At which biaxial strain in the (0001) plane does the Fermi velocity of MoN (NiAs type) come to 6.95 ×10⁵ m/s, within 0.01 ×10⁵ m/s? This is determined with PBEsol in FLEUR. No settings other than 0, +0.75, +1.5 and +2.25 % were considered in the runs.

A first run at +0.75 % gives 7.05 ×10⁵ m/s. This is too high, and the direction of the required change is not known from one run, so a second run is made at 0 %. It gives 7.11 ×10⁵ m/s. A linear estimate from the last two runs places the target at about +2.00 %, so the nearest available setting, +2.25 %, is used. It gives 6.83 ×10⁵ m/s. A straight line through the last two runs reaches the target at about +1.29 %. The nearest available setting, +1.5 %, gives 6.95 ×10⁵ m/s. This is within the tolerance, and the search is ended.